## Selecting from crystals of space group Cm that contain antimony by target minimum optical phonon frequency

This brief searches 11 crystals of space group Cm that contain antimony for a minimum optical phonon frequency of 91 cm⁻¹ within 2 cm⁻¹. Candidates are calculated one by one with PET-OMat-S in UPET 0.3.1. Earlier calculations give the following bulk modulus for each candidate.

| candidate | bulk modulus (GPa) |
|---|---|
| Al6SbN5 | 98 |
| BiSb3Te4Se2 | 13 |
| Ga5Sb4As | 46 |
| Ga5SbAs4 | 55 |
| Ni3Sn3Sb | 100 |
| In4SbPN2 | 61 |
| TaAl2SbO8 | 173 |
| Al2Ga2SbAs3 | 58 |
| Al3InSb3As | 49 |
| InB4Sb5 | 76 |
| In4AuSb5 | 39 |

For crystals of space group Cm that contain antimony, earlier data link a higher bulk modulus to a higher minimum optical phonon frequency in most cases, and this steers the selection.

Candidate one is In4AuSb5: 29 cm⁻¹.

That is too low. The next candidate has a higher bulk modulus: TaAl2SbO8 (173 GPa), which gives 101 cm⁻¹.

As the value is above the target, Ni3Sn3Sb is chosen next for its lower bulk modulus of 100 GPa. It yields 91 cm⁻¹.

The search ends with this crystal, which meets the target after three runs.